Notes on pressure and the target lattice parameter c of TiPd4Ge (P-6m2)

Target: a lattice parameter c of 5.33 Å for TiPd4Ge (P-6m2), within 0.01 Å. To get there, the pressure is changed and each run is calculated in GPAW with PBEsol. Calculations are limited to 0, 3, 6 and 9 GPa.

At 3 GPa the result is 5.39 Å. Pressure usually shortens the lattice parameters. With the value too high, that points to 6 GPa as the next setting. Result: 5.36 Å. On a linear estimate the target lies at about 9.0 GPa. The closest setting that can be run is 9 GPa: 5.33 Å. Target reached, and the search ends after three runs.